The task is to pick from 9 crystals of space group Pmm2 the one whose effective hole mass is 0.22 mₑ, to within 0.03 mₑ. Each candidate in turn is calculated with PBEsol, using GPAW.

The table below shows the band gap of each candidate, as found in earlier calculations.

```
candidate  band gap (eV)
Si7Ge                0.4
Si4Ge3Sn             0.3
SrCaAsI              0.6
HfTi2SiO8            1.7
MgZnTeSe             1.2
Cd3TeSeS             0.4
Sc2SnPbO6            0.9
Si3PbC4              0.8
ZnCdSeS              0.9
```

For crystals of space group Pmm2, earlier results show that a larger band gap mostly goes with a larger effective hole mass. This guides the choice.

The first candidate is Sc2SnPbO6. Its effective hole mass comes out as 0.71 mₑ. Since the value is too high, the next candidate has a smaller band gap. That is SrCaAsI, with 0.6 eV. Its result is 0.86 mₑ. With SrCaAsI, the value moved away from the target. So the band gap does not settle the result by itself. We keep searching. Since the value is too high, the next candidate has a smaller band gap. That is Si4Ge3Sn, with 0.3 eV. Its result is 0.13 mₑ. That is too low. So we take a crystal with a larger band gap: Si7Ge, at 0.4 eV. It gives 0.20 mₑ. That matches the target of 0.22 mₑ. The search ends here.